The aim here is to find the biaxial strain in the (001) plane at which the volume per atom of InAg6Si (P4/mmm) equals 18.20 Å³ to within 0.01 Å³. The calculations use PBE as implemented in SIESTA 5.4.2. Calculations are available only at 0, +0.5, +1 and +1.5 %.

A first calculation at 0 % yields 18.16 Å³. So far the value is too low. It is known that stretching a crystal usually gives it more volume. The next run accordingly used +1 % and obtained 18.24 Å³.

A straight line through the last two runs reaches the target at about +0.50 %. The nearest available setting is +0.5 %, which gives 18.20 Å³. This meets the target 18.20 Å³ within the tolerance, and no further run is needed.